### The pressure required for a given minimum direct gap of CdTe (zinc blende)

For CdTe (zinc blende), the pressure is sought at which the minimum direct gap equals 0.74 eV, within 0.01 eV. Calculations with PBEsol, carried out in Quantum ESPRESSO 7.5, provide the answer. Only the settings 0, 1, 2 and 4 GPa are accessible to calculation.

The first run, at 0 GPa, gives 0.62 eV. A value that is too low at the extreme setting used first confines the search to one side. Accordingly, the next run is made at 1 GPa and gives 0.69 eV. A straight line through the last two runs reaches the target at about 1.7 GPa. The nearest available setting is 2 GPa, which gives 0.75 eV. This result agrees with the target of 0.74 eV within the tolerance, and the search ends after three runs.